At which share of N replaced by P does the band gap of BN (Fmm2) come to 0.95 eV, within 0.05 eV? I answered this with calculations using HSE06 in VASP. All calculations used structures that had previously been relaxed with r2SCAN+rVV10. Only 0, 25, 50, 75 and 100 % can be used as settings.

A first run at 25 % results in 2.26 eV.
This is above the target, and a single run does not show which way to go, so I made a second run at 75 %. It gives 0.86 eV.
With the target between the values at 25 % and 75 %, I chose 50 %, which lies between these settings, and obtained 0.98 eV.
This falls within the tolerance, which ends the search after three runs.
Interpolated between the calculated points, the setting for exactly 0.95 eV is roughly 56.3 %.